Finding the biaxial strain in the (001) plane that gives Si5GeN8 (Pm) its target mean nearest-neighbour distance

The question for Si5GeN8 (Pm) is at which biaxial strain in the (001) plane its mean nearest-neighbour distance reaches 1.7476 Å, within 0.0008 Å. We answer it with PBE calculations in VASP 6.6.1. The settings available for runs are -1.5, -0.75, 0, +0.75 and +1.5 %, and only those.

The first run, at 0 %, gives 1.7495 Å. So far the result is too high. We know that stretching a crystal usually moves its atoms apart, so that points to -0.75 % as the next setting. It gives 1.7454 Å. The search ends without a match. -0.75 % and 0 % are neighbouring settings whose results bracket 1.7476 Å, yet both miss the tolerance. Best available: 0 %, with 1.7495 Å. Interpolating linearly between them gives about -0.35 %.